## The substitution energy of bismuth-doped crystals and the search for a match

Which of 15 bismuth-doped crystals comes to a substitution energy of 2.099 eV, within 0.100 eV, is found by calculating the candidates one after another with rev-vdW-DF2 in VASP. Here is the change in volume per atom for each candidate, as found in earlier calculations.

```
candidate   crystal structure                      defect  change in volume (%)
WMo3Te4Se4               P3m1  Bi-doped, cell of 48 atoms                  -0.2
HfVTe4                   P2/m  Bi-doped, cell of 24 atoms                   5.4
TaTeSe                  P-6m2  Bi-doped, cell of 24 atoms                   2.1
GeSb2Se4                  R3m  Bi-doped, cell of 28 atoms                   0.9
TaMoTe2Se2              P-6m2  Bi-doped, cell of 24 atoms                  -0.2
W4SeS7                   P3m1  Bi-doped, cell of 36 atoms                   2.4
HfTaTe4                  P2/m  Bi-doped, cell of 24 atoms                  -0.2
SnSeS                    P3m1  Bi-doped, cell of 24 atoms                   0.9
WMoTe2S2                 P3m1  Bi-doped, cell of 24 atoms                   4.2
PtMoTeSe3                P3m1  Bi-doped, cell of 24 atoms                  -1.4
TaWSe3S                  P3m1  Bi-doped, cell of 24 atoms                   3.1
SnS2                CdI2 type  Bi-doped, cell of 27 atoms                   1.2
W2Mo2Te3S5               P3m1  Bi-doped, cell of 36 atoms                   0.1
Hf2Se3S                  P3m1  Bi-doped, cell of 24 atoms                   2.3
Ga3InSe4                 P3m1  Bi-doped, cell of 32 atoms                   1.2
```

Previous results for bismuth-doped crystals point to a pattern. Those with a larger change in volume per atom tend to have a higher substitution energy, and this pattern steers the search.

The calculation for Bi-doped Ga3InSe4, the first candidate, gives 1.910 eV. To bring the value up toward the target, we take Bi-doped Hf2Se3S, with a larger change in volume per atom of 2.3 %. Its result is 4.186 eV. The result is above the target. Turning to a crystal with a smaller change in volume per atom, we pick Bi-doped TaTeSe (2.1 %) and get 2.130 eV. That result lies within the tolerance, which makes this crystal the one being sought. The search ends after three runs.